# Search for a given minimum direct gap among crystals of four elements

The target is a minimum direct gap of 1.210 eV, within 0.100 eV, among 13 crystals of four elements. Each candidate is calculated in turn with PBE, using the unnamed code.

Each candidate's formation energy, taken from earlier calculations, is shown in the following table.

```
candidate             formation energy (eV/atom)
Zn2Ga2CdO6 (R3m)                          −1.459
Ba3Zr2SnO9 (Cmmm)                         −2.925
Al6SbAs3P2 (Cm)                           −0.456
Ba3MgNb2O9 (P-3m1)                        −2.927
YGa9In2N12 (P1)                           −0.372
MgSc2PbO6 (P-6m2)                         −2.349
Ba2GaPO6 (Pmm2)                           −2.273
Li2Nb2ZnO7 (I4/mmm)                       −2.137
NaCa2Nb3O10 (P4/mmm)                      −2.703
TaInGe2O6 (P4/mmm)                        −1.410
BaSr2Ti3O9 (P-3m1)                        −3.120
Lu4NbInO10 (Cc)                           −2.940
GaPb2SbO6 (P4/mmm)                        −1.299
```

Earlier results for crystals of four elements show that those with a higher formation energy mostly have a smaller minimum direct gap. This guides the choice among the candidates.

The search opens with Zn2Ga2CdO6, whose minimum direct gap comes out as 0.394 eV.

With the result too low, Ba2GaPO6 is chosen for its lower formation energy of −2.273 eV/atom. It returns 1.408 eV.

Linear estimate: a formation energy near −2.114 eV/atom. The closest remaining candidate is Li2Nb2ZnO7, at −2.137 eV/atom, with a result of 1.225 eV.

The search ends here, since this crystal meets the target of 1.210 eV.